## Selection of crystals that contain arsenic by Debye temperature

This search looked among 13 crystals that contain arsenic for one with a Debye temperature of 323 K, within 5 K. Candidates were calculated one after another using MACE-MPA-0 in MACE. Earlier calculations had already given the volume per atom for every candidate, as shown in the following table.

```
candidate    structure  volume per atom (Å³)
CeAsO           P4/nmm                  17.7
Ga3InSbAs2P         Pm                  26.0
In4AsPO10           P1                  13.6
PtAs2             C2/c                  20.6
Y3As2P            Immm                  24.2
AlGaSbAs           R3m                  26.8
ThCo2As2        P4/nmm                  16.4
Ga4B2SbAsP4       C222                  18.8
Ga3InAs4            Cm                  25.3
GaIn3As2N2        P3m1                  20.8
VMnAsP            P3m1                  13.8
Ga2In2Sb3As       Amm2                  31.4
AlIn4As3P2         R3m                  27.0
```

Among crystals that contain arsenic, a larger volume per atom mostly went with a lower Debye temperature in earlier results, and the search made use of this.

PtAs2 was taken as the first candidate. Its Debye temperature was 287 K. This was too low, so a crystal with a smaller volume per atom came next: CeAsO, with a volume per atom of 17.7 Å³. It gave 366 K. A straight line through the last two results put the target at a volume per atom of about 19.3 Å³. Of the crystals left, Ga4B2SbAsP4 came nearest (18.8 Å³), and it gave 322 K. The search ended here, since this crystal was the one being looked for.